Among 8 crystals that contain sodium, I looked for one with a minimum direct gap of 1.60 eV to within 0.06 eV, running HSE06@PBE in GPAW 26.7.0 on one candidate after the other. These runs start from structures that had already been relaxed with PBE+D3(BJ). The mean atomic mass is already known for every candidate and is listed below.

| candidate | structure | mean atomic mass (u) |
|---|---|---|
| NaLiNb2Br12 | Pc | 73.41 |
| Cs2Na2Br2O | I4/mmm | 69.66 |
| Na2Tl2Br2O | I4/mmm | 90.08 |
| K2Na2Br2O | I4/mmm | 42.85 |
| NaH4C3N3O4 | P-1 | 11.27 |
| Na2CaH2Cl2 | P4/mmm | 22.71 |
| Rb2Na2Br2O | I4/mmm | 56.10 |
| NaAsNF | R3m | 32.73 |

The choice follows a trend seen in earlier results for crystals that contain sodium: those with a higher mean atomic mass mostly have a smaller minimum direct gap.

The first candidate is NaLiNb2Br12, with a minimum direct gap of 2.83 eV. Too high. The next candidate is Na2Tl2Br2O, whose mean atomic mass is higher at 90.08 u, and it gives 1.64 eV. This is close enough to 1.60 eV, and the search ends here after two runs.